Using PBEsol in GPAW 26.7.0, we search for the pressure at which the minimum direct gap of Sr2ZrSnO6 (P4/mmm) equals 4.371 eV to within 0.040 eV. Here the choice is limited: a run can be performed at 0, 3, 6, 9 and 12 GPa, and at no other setting.

At 0 GPa, the first calculation gives a value of 3.816 eV.

The first run was made at one end of the range of settings, and its value came out too low. Only settings on one side of it are left to try, so we turn next to 6 GPa, which gives 4.196 eV.

If we draw a straight line through the last two results, it meets the target at roughly 8.8 GPa. We therefore run at 9 GPa, the closest setting available, and obtain 4.369 eV.

Since this is within the tolerance of the target, the search ends at this point.

The following table brings together the runs from the preceding discussion, arranged in the order in which they were done.

\begin{tabular}{lr}
\hline
pressure (GPa) & minimum direct gap (eV) \\
\hline
0 & 3.816 \\
6 & 4.196 \\
9 & 4.369 \\
\hline
\end{tabular}